Question: which of 10 crystals of two elements has a maximum zone-centre phonon frequency without LO shift of 644.9 cm⁻¹, within 10.0 cm⁻¹? The maximum zone-centre phonon frequency without LO shift is calculated with PBEsol+U in VASP, one candidate at a time.

From earlier calculations, the candidates have the following volumes per atom:

```
candidate  structure  volume per atom (Å³)
LiAg       CsCl type                14.897
CdO         wurtzite                16.293
MnAl       CsCl type                12.373
MgSc       CsCl type                22.630
MgCd       CsCl type                20.587
TiO2        I4_1/amd                11.628
CdAg       CsCl type                18.171
ScAl       CsCl type                18.728
LaAg       CsCl type                26.390
TiAl       CsCl type                15.721
```

For crystals of two elements, earlier results suggest that the maximum zone-centre phonon frequency without LO shift is mostly lower where the volume per atom is larger, so the choice follows the volume per atom. The first candidate, ScAl, gives 290.5 cm⁻¹. The result is too low. Next comes TiO2, whose volume per atom is smaller (11.628 Å³). It gives 642.2 cm⁻¹. This is the crystal that was wanted, and the search ends.